We searched for the strain along [100] under uniaxial stress that brought the mean nearest-neighbour distance of BaPbO2 (Pma2) to 2.363 Å, within 0.001 Å, using rev-vdW-DF2 calculations in VASP 6.6.1. Runs were limited to 0, +1, +2 and +3 %, and the answer was sought among these settings only.

We started at +1 %, which gave 2.355 Å. The value at that point was too low. Since stretching a crystal usually moves its atoms apart, the next run used +2 %, which gave 2.360 Å. The last two runs, joined by a straight line, pointed to about +2.6 %. The next run was therefore made at +3 %, the nearest available setting, and gave 2.363 Å. This was within the tolerance, and the search ended there.